One of 10 crystals that contain niobium with a transverse speed of sound of 2.98 km/s, within a tolerance of 0.10 km/s, is sought. The candidates are calculated in turn with PET-OMAD-S, using UPET.

Values of the mean atomic mass, known beforehand for every candidate, are collected in the following table.

| candidate | mean atomic mass (u) |
|---|---|
| TaNbTe5 (Pm) | 130.27 |
| Ti2Nb2PdSi3 (Pmmm) | 59.03 |
| NbInO4 (P2/c) | 45.29 |
| NbAlCu2 (Heusler) | 61.75 |
| HfNbB4 (Pmmm) | 52.44 |
| NbIr (P4/mmm) | 142.56 |
| YNb5VSn6 (Cmm2) | 101.28 |
| HfNb3B8 (P6/mmm) | 45.31 |
| Ta3NbC4 (I4/mmm) | 85.47 |
| TaNbSi (P3m1) | 100.65 |

Earlier results for crystals that contain niobium show that those with a higher mean atomic mass mostly have a lower transverse speed of sound. This is used to guide the choice of candidates. The search begins with NbAlCu2, and its transverse speed of sound is found to be 1.96 km/s. To raise the result, a crystal with a lower mean atomic mass is required, and NbInO4, with 45.29 u, is selected. It gives 3.14 km/s. A straight line through the last two points meets the target at a mean atomic mass of about 47.52 u. The candidate nearest to this among those left is HfNb3B8 (45.31 u), which gives 4.86 km/s. For HfNb3B8, the result departs from the target instead of approaching it. The mean atomic mass therefore cannot be the sole guide, and the search goes on. Since the value exceeds the target, a candidate with a higher mean atomic mass is chosen, namely Ti2Nb2PdSi3 (59.03 u). The calculation yields 3.03 km/s. The target of 2.98 km/s is met within the tolerance, and the search among the crystals ends here.